The aim is to find the biaxial strain in the (0001) plane at which CsRbMg2Cl6 (P-6m2) has a volume per atom of 27.550 Å³, within 0.080 Å³. Method: PBE in VASP 6.6.1. Runs are possible only at the following settings: -3, -2, -1 and 0 %.

First run: 0 %, result 29.093 Å³. So far the result is too high. Because stretching a crystal usually gives it more volume, the search moves to -1 %, which gives 28.557 Å³. By a straight line through the last two points, the target lies at about -2.9 %. -3 % is the nearest setting and gives 27.515 Å³. That result is close enough to 27.550 Å³. The search stops after three runs.